**Crystals that contain niobium screened for a target effective hole mass**

This entry records the search for a crystal, among 10 crystals that contain niobium, with an effective hole mass of 0.606 mₑ, within 0.040 mₑ. The effective hole mass is calculated with vdW-DF in SIESTA 5.4.2, one candidate at a time. All structures used here were previously relaxed with PBEsol.

The band gap of each candidate is known from earlier calculations and is listed below.

| candidate | band gap (eV) |
|---|---|
| Ba2Sr3Ta2Nb2O15 (P3m1) | 3.200 |
| Sr5Ta2Nb2O15 (P-3m1) | 3.195 |
| YNbPb2O6 (Amm2) | 2.975 |
| Li2TaNbO6 (R3) | 3.474 |
| BaSr4Ta2Nb2O15 (P3m1) | 3.215 |
| ScNbPb2O6 (Amm2) | 2.742 |
| NbPb2BiO6 (Amm2) | 1.756 |
| Ba5Ta2Nb2O15 (P-3m1) | 3.241 |
| LaNbPb2O6 (Amm2) | 2.636 |
| Ba3Sr2Ta2Nb2O15 (P3m1) | 3.198 |

The search is guided by earlier results for crystals that contain niobium: in these, a larger band gap is mostly accompanied by a larger effective hole mass.

Calculated first, YNbPb2O6 gives an effective hole mass of 0.725 mₑ.

With the value too high, ScNbPb2O6 is chosen next for its smaller band gap of 2.742 eV. The calculation returns 0.613 mₑ.

This crystal therefore meets the target of 0.606 mₑ within the tolerance and is the one sought.